Determination of the pressure at which TaVO5 (P2_1/m) attains a prescribed change in volume per atom

The pressure at which the change in volume per atom of TaVO5 (P2_1/m) attains -0.890 %, to within 0.100 %, is to be determined. For this purpose, calculations are carried out with PBEsol using VASP 6.6.1. The settings open to calculation are restricted to 1.5, 3, 4.5 and 6 GPa.

The search is begun at 6 GPa, where -3.159 % is obtained.
The first run was made at the outermost setting available, and the value it gave lies below the target. Only settings on one side therefore remain, and the next run is made at 3 GPa, which gives -1.703 %.
A straight line drawn through the last two points meets the target at about 1.3 GPa. The next run is carried out at the nearest available setting, 1.5 GPa, with the result -0.897 %.
With this result the target of -0.890 % is reached within the tolerance, and the search is ended.